### Selecting from crystals that contain bromine by band gap

Task: among 9 crystals that contain bromine, identify one whose band gap is 1.9 eV to within 0.1 eV. The band gap is obtained with PBE+D3(BJ) calculations in Quantum ESPRESSO, one crystal at a time.

The candidates and their formation energies, as found in earlier calculations, are given in the table.

| candidate | structure | formation energy (eV/atom) |
|---|---|---|
| GaCuI2Br2 | C2/m | -0.63 |
| BiSbBr2O2 | Imma | -1.22 |
| RbCaBr3 | cubic perovskite | -2.18 |
| LiAlBr4 | Cmmm | -1.41 |
| ZnCdBr4 | C2/m | -1.04 |
| In2PBr | R3m | -0.24 |
| AlCuBr2Cl2 | Cm | -1.04 |
| AgSbBr2F2 | Pmn2_1 | -1.28 |
| AlCuBr4 | Cmmm | -0.90 |

For crystals that contain bromine, earlier results show the band gap is mostly smaller where the formation energy is higher. That points the way.

Candidate 1 is RbCaBr3, with a band gap of 4.2 eV. The value is too high. Moving to a higher formation energy, BiSbBr2O2 (-1.22 eV/atom) gives 1.7 eV. From the last two results, a straight line places the target at about -1.30 eV/atom in formation energy. We take AgSbBr2F2 (-1.28 eV/atom) and obtain 1.9 eV. This crystal therefore meets the requirement, which ends the search.